Tuning the lattice parameter a of ZnSnO3 (R32) through the pressure

The aim is to find the pressure at which the lattice parameter a of ZnSnO3 (R32) equals 5.182 Å to within 0.003 Å. I use LDA+U calculations carried out with the unnamed code. I could only run calculations at 0, 2.5, 5 and 7.5 GPa, so the answer is restricted to these settings.

My first run, at 0 GPa, gives 5.218 Å. At this point my result was too high. It is known that pressure usually shortens the lattice parameters, so the next setting I chose was 2.5 GPa, and it yielded 5.199 Å.

A straight line through the last two runs reaches the target at about 4.7 GPa. The nearest available setting is 5 GPa, which gives 5.181 Å. This matches the target of 5.182 Å within the tolerance, so I stopped the search after three runs.